Worked example: a target volume per atom among crystals that contain phosphorus

Among 13 crystals that contain phosphorus, we seek a volume per atom of 14.74 Å³, within 0.50 Å³. Each trial is one PBEsol calculation in VASP.

Each candidate's mean atomic mass is available from the start:

| candidate | structure | mean atomic mass (u) |
|---|---|---|
| CaFe2P2 | I4/mmm | 42.74 |
| Ga2SbP3 | P1 | 59.02 |
| MoP | WC type | 63.46 |
| Sr2Sb3P | P-3m1 | 95.25 |
| Tl2SbP3 | R-3m | 103.91 |
| Ga2SbP3 | P-6m2 | 59.02 |
| Ge2PbP2 | Cc | 82.88 |
| Tl2SbP3 | P-4m2 | 103.91 |
| InP | zinc blende | 72.90 |
| LaRuPO | P4/nmm | 71.74 |
| SrSnP | P4/nmm | 79.10 |
| NbP | zinc blende | 61.94 |
| TcP2 | fluorite | 52.98 |

Guide: in earlier results for crystals that contain phosphorus, the volume per atom is mostly larger where the mean atomic mass is higher.

Candidate 1 is Ge2PbP2, which gives 22.89 Å³. Too high, so the next pick has a lower mean atomic mass: TcP2, 52.98 u, giving 15.08 Å³. The search ends here: this crystal is the one sought, after two runs.